Finding the biaxial strain in the (0001) plane that gives MnSnO3 (R3c) a chosen density

The question is this. At which biaxial strain in the (0001) plane does the density of MnSnO3 (R3c) reach 5.966 g/cm³, within 0.010 g/cm³? We answer it with calculations using SevenNet-l3i5 in SevenNet. The choice is restricted. Runs are possible at -2, -1, 0, +1 and +2 %, and not at values in between.

The first run, at +2 %, gives 5.860 g/cm³. Here the result is too low. Since stretching a crystal usually lowers its density, we can tell where to look rather than guess. The next run uses 0 %, and it yields 5.972 g/cm³. That value is near enough to the target, so we stop after two runs. The runs can also be interpolated. This gives about +0.11 % as the setting for exactly 5.966 g/cm³.